Which biaxial strain in the (0001) plane brings NbSe2 (CdI2 type) to the wanted volume per atom

To find the biaxial strain in the (0001) plane at which the volume per atom of NbSe2 (CdI2 type) comes to 20.42 Å³ (within 0.03 Å³), I did a series of PBE+D3(BJ) calculations with VASP. Runs are possible at -1.5, -1, -0.5 and 0 % and at no setting in between.

The first run, at 0 %, gave 20.66 Å³. With the current value too high, and given that stretching a crystal usually gives it more volume, the sensible next step was -0.5 %. It produced 20.51 Å³. From a linear estimate through the last two runs, the target should be at about -0.80 %. At -1 %, the nearest available setting, the result was 20.35 Å³. Neither of the adjacent settings -1 % and -0.5 % gets within the tolerance, although 20.42 Å³ lies between what they give. The best of them is -1 %, with 20.35 Å³. By linear interpolation the target would be reached at about -0.78 %, which is not one of the available settings.

All of the runs above are collected here in the order I ran them.

```
strain (%)  volume per atom (Å³)
0                          20.66
-0.5                       20.51
-1                         20.35
```